The minimum direct gap of LiZnAs (half-Heusler) is to be brought to 0.73 eV, within 0.02 eV, by choosing the pressure. Calculations use PBEsol in FLEUR. All crystal structures had previously been relaxed using r2SCAN. Only the settings 0, 1.5, 3, 4.5 and 6 GPa are available for calculation.

Starting at 0 GPa, the result is 0.61 eV. A value that is too low at the end of the range leaves only one direction open. This was the case for the first run. The next run used 3 GPa. The calculation gave 0.83 eV. The last two runs, joined by a straight line, point to about 1.6 GPa. The closest available setting, 1.5 GPa, gives 0.73 eV. The target is met within the tolerance. The search ends with this run.

Every run described above appears in the table below, listed in the order it was made.

| pressure (GPa) | minimum direct gap (eV) |
|---|---|
| 0 | 0.61 |
| 3 | 0.83 |
| 1.5 | 0.73 |